Find, with PBE+D3 in ABINIT, the biaxial strain in the (0001) plane that gives AlSb (wurtzite) a band gap of 0.77 eV within 0.04 eV. The crystal structures were relaxed beforehand with LDA. The search is restricted to the settings 0, +0.75, +1.5 and +2.25 %.

First, at 0 %, the result is 1.06 eV.

Since the first run, at an end setting, already gave a value that is too high, only one side is left. Next: +0.75 %, giving 0.95 eV.

The last two runs, joined by a straight line, point to about +1.98 %. At +2.25 %, the closest available, the result is 0.66 eV.

Drawing a straight line through the last two results gives roughly +1.68 %. The closest setting, +1.5 %, yields 0.84 eV.

The target 0.77 eV lies between the results for +1.5 % and +2.25 %, but neither is within the tolerance. Closest is +1.5 %, with 0.84 eV. A straight line between the two reaches the target at about +1.79 %.

In order, the runs were as follows.

| strain (%) | band gap (eV) |
|---|---|
| 0 | 1.06 |
| 0.75 | 0.95 |
| 2.25 | 0.66 |
| 1.5 | 0.84 |